Among 11 crystals of three elements, which one reaches a band gap of 4.09 eV, within 0.20 eV? We calculate the band gap with HSE06 in the unnamed plane-wave code, candidate by candidate. Before these calculations, all structures had been relaxed with PBE.

The table gives the known mean atomic mass of each candidate:

| candidate | structure | mean atomic mass (u) |
|---|---|---|
| SnSO5 | Pnma | 33.0 |
| NaNdS2 | R-3m | 57.8 |
| HgCdTe2 | P-4m2 | 142.1 |
| NbAlO4 | C2/m | 30.6 |
| BaTiO3 | P4mm | 46.6 |
| NaCoO2 | R-3m | 28.5 |
| YSc2N3 | Immm | 36.8 |
| YInN2 | P4/nmm | 57.9 |
| Ge3Sn3As8 | R-3m | 83.8 |
| ScGaO3 | R3c | 32.5 |
| CdHgS2 | R3m | 94.3 |

The trend holds within crystals of three elements. Earlier results link a higher mean atomic mass to a smaller band gap in most cases. So the mean atomic mass guides the choice. We start with SnSO5. The result is 2.02 eV. Too low. The next choice is NaCoO2, whose mean atomic mass is lower, at 28.5 u. Its result is 4.01 eV. With 4.01 eV, NaCoO2 reaches the target of 4.09 eV. The search ends after two runs.